Which of 10 crystals that contain caesium has a band gap of 0.85 eV, within 0.20 eV? We calculate band gap for one candidate at a time, at the PBE0 level with VASP. The structures used here come from relaxations with PBEsol. The table below lists the known mean atomic mass of every candidate.

| candidate | structure | mean atomic mass (u) |
|---|---|---|
| CsRbHfF6 | P3m1 | 57 |
| Cs2LiVO4 | Cmc2_1 | 48 |
| Cs6Y2ScAs3Se3 | P-62m | 99 |
| Cs2YAsSe | P-6m2 | 102 |
| Cs2GaCuCl6 | P-3m1 | 61 |
| Cs2PtI6 | Fm-3m | 136 |
| CsRbTlSbCl6 | F-43m | 76 |
| Cs2NaCoF6 | R-3m | 46 |
| CsNaS | P4/nmm | 63 |
| Cs2SnI3Br3 | Fmm2 | 112 |

Guided by earlier results for crystals that contain caesium, in which a higher mean atomic mass mostly accompanies a smaller band gap, the search picks candidates accordingly.

First in line is CsRbTlSbCl6, with a band gap of 2.48 eV. Since the value is too high, Cs6Y2ScAs3Se3 is tried next, having a higher mean atomic mass of 99 u. It yields 0.95 eV. This identifies the crystal sought, which concludes the search.